### Selecting from crystals of space group Amm2 that contain oxygen a crystal with a required refractive index

The target is a refractive index of 2.55, within 0.02, among 15 crystals of space group Amm2 that contain oxygen. Calculations with PBEsol in the unnamed plane-wave code were done for one candidate at a time.

The minimum direct gap of each candidate is already known from earlier calculations and is listed in the table below.

```
candidate	minimum direct gap (eV)
BaCaZr2O6	3.67
KLaTi2O6	2.09
BaCaSn2O6	1.89
ZrGePb2O6	2.40
Ba2ZrTiO6	3.07
KLaHf2O6	3.68
SrTiO3	2.31
Nb6PbO16	2.31
Ba2HfTiO6	3.06
Ba2TiSnO6	2.69
NbSn2BiO6	2.22
BaCaTi2O6	2.49
BaCaHf2O6	3.96
BaNb6O16	2.45
Sr2HfTiO6	3.00
```

In earlier results for crystals of space group Amm2 that contain oxygen, the minimum direct gap and the refractive index mostly move in opposite directions, with a larger minimum direct gap going with a lower refractive index, and this guided the choice.

1. First, BaCaTi2O6 was calculated, and the result is 2.44.
2. The result falls short of the target, so KLaTi2O6 was chosen for its smaller minimum direct gap (2.09 eV). It gives 2.54.

This lies close enough to the target of 2.55, so the search ended with this crystal after two runs.